## Dependence of the minimum direct gap of WSeS (P-3m1) on number of layers

At what number of layers does the minimum direct gap of WSeS (P-3m1) reach 1.874 eV within 0.004 eV? Runs with r2SCAN in GPAW settle this. Structural relaxation preceded these calculations and used PBE+D3(BJ). Calculations are available only at 1, 2, 3 and 5 layers, so the answer must be chosen from these settings.

Starting at 3 layers gives 1.861 eV.

The value is below the target. As a single point gives no direction, the next run is at 5 layers, which yields 1.850 eV.

The last step went the wrong way, so the next run is on the other side, at 2 layers. It gives 1.874 eV.

With this result inside the tolerance, the search stops.